The question addressed is at which biaxial strain in the (0001) plane the mean nearest-neighbour distance of C (P6_3/mmc) reaches 1.390 Å, within 0.002 Å. This is answered by rev-vdW-DF2 calculations in VASP. The choice of setting is confined to -2.4, -1.6, -0.8 and 0 %, as runs cannot be performed anywhere else.

A first run was made at 0 %, giving 1.424 Å. With the value so far being too high, the search is moved towards -0.8 %, because stretching a crystal usually moves its atoms apart. This run gives 1.412 Å. A linear estimate from the last two runs places the target near -2.27 %. The closest available setting is -2.4 %, where 1.389 Å was obtained. The tolerance is met, so the search is ended here.